### Finding the strain along [001] under uniaxial stress that gives Cd2SeS (P4/mmm) a chosen uniaxial stress

For Cd2SeS (P4/mmm) I look for the strain along [001] under uniaxial stress at which the uniaxial stress comes to 1.7 GPa, within 0.2 GPa, using PBEsol+SOC calculations in the unnamed code. I can only run the calculation at -1.6, -0.8, +0.8 and +1.6 %, so I will restrict the search to these settings.

Starting at −1.6 %, I find −1.8 GPa. The current result is too low. I use the fact that more stretching needs more tensile stress, so −0.8 % is the natural next step. It gives −0.9 GPa. A straight line through the last two runs reaches the target at about +1.51 %. The nearest setting available is +1.6 %, which gives 1.6 GPa. That is within the tolerance, so I stop here.